**Picking a crystal by its density among crystals that contain antimony**

So we have 14 crystals that contain antimony to pick from. Target density: 5.336 g/cm³, tolerance 0.200 g/cm³. Calculations are PBEsol in VASP, one crystal at a time. We don't have to calculate the mean atomic mass. It's already known for every candidate:

| candidate | structure | mean atomic mass (u) |
|---|---|---|
| LiFeSbO4 | Pnma | 35.5 |
| Ga2In2SbN3 | Pm | 66.6 |
| MgAuSb | half-Heusler | 114.3 |
| B4Sb3P | Cm | 54.9 |
| CdAuSb | half-Heusler | 143.7 |
| SbF3 | Fm-3m | 44.7 |
| Al4GaInSb2As4 | Cm | 69.6 |
| Bi3SbTe5Se | Cm | 146.6 |
| Cu3SbP | Pmm2 | 68.7 |
| Al4Sb2AsP | R3m | 57.2 |
| Ru3Sb4 | C2/m | 112.9 |
| LiMgSb | P6_3mc | 51.0 |
| Ga2SbAs | C2/m | 84.0 |
| Al2Ga3In4BSb10 | C2 | 97.5 |

Earlier results on crystals that contain antimony tell us something. Mean atomic masses and densities mostly rise together there. A higher mean atomic mass points to a higher density. That guides the search.

Start with Al4GaInSb2As4. It comes out at 4.518 g/cm³. That's below the target. We go for a higher mean atomic mass: Ga2SbAs, with 84.0 u. Result: 5.402 g/cm³. 5.402 g/cm³ for Ga2SbAs. That's close enough to 5.336 g/cm³, and we stop after two runs.